The search covers 12 crystals of four elements, with the goal of a formation energy of -2.0475 eV/atom within 0.0700 eV/atom. One candidate at a time is calculated with PBEsol, run in the unnamed code. Earlier calculations provide the volume per atom for every candidate. These values are collected in the following table.

```
candidate   structure  volume per atom (Å³)
GaIn2Cu3O6       C2/m                  12.7
Ti2MoCN2         P3m1                   9.6
TiMnIrGe        F-43m                  13.1
NiPd2IrSi4         Pm                  13.8
Ag5PS4Cl2        Amm2                  20.5
CuAg2PS4          I-4                  19.3
Sr2RuSnO6      P4/mmm                  12.6
MgPbSeS        P4/mmm                  23.8
HfZnCu2Se4      I-42m                  22.4
ZrHf2TaO8        Amm2                  10.8
TaV2CN2          P3m1                   9.4
WMo2TeO12          P4                  13.2
```

In earlier results for crystals of four elements, candidates with a larger volume per atom have mostly had a higher formation energy. This is used here to narrow the choice.

1. Starting with WMo2TeO12, we obtain -1.7208 eV/atom.
2. As the result exceeds the target, we turn to a crystal with a smaller volume per atom, namely ZrHf2TaO8 (10.8 Å³), which yields -3.2209 eV/atom.
3. A straight line through the last two results puts the target at a volume per atom of about 12.7 Å³. Of the candidates left, GaIn2Cu3O6 (12.7 Å³) comes nearest, and it gave -1.2156 eV/atom.
4. A straight line through the last two results puts the target at a volume per atom of about 11.9 Å³. Of the crystals left, Sr2RuSnO6 comes nearest (12.6 Å³), and it gives -2.0364 eV/atom.

Sr2RuSnO6 meets the target of -2.0475 eV/atom with -2.0364 eV/atom, after four runs.